Adjustment of thickness of a film with (110) faces to meet a density of states near the Fermi level specification for W (bcc)

To find the thickness of a film with (110) faces that brings the density of states near the Fermi level of W (bcc) to 0.698 states/eV per atom (within 0.010 states/eV per atom), a series of PBEsol calculations was run in VASP. Runs are available only at 6.7, 8.9, 11.2 and 13.4 Å.

The first run, at 6.7 Å, gives 0.891 states/eV per atom. Run one was made at the end of the range and returned too high a value. That leaves settings on one side only. 11.2 Å comes next and gives 0.675 states/eV per atom. With the target bracketed by 6.7 Å and 11.2 Å, 8.9 Å was chosen next and gives 0.704 states/eV per atom. The result meets the target (0.698 states/eV per atom) within tolerance. Search complete.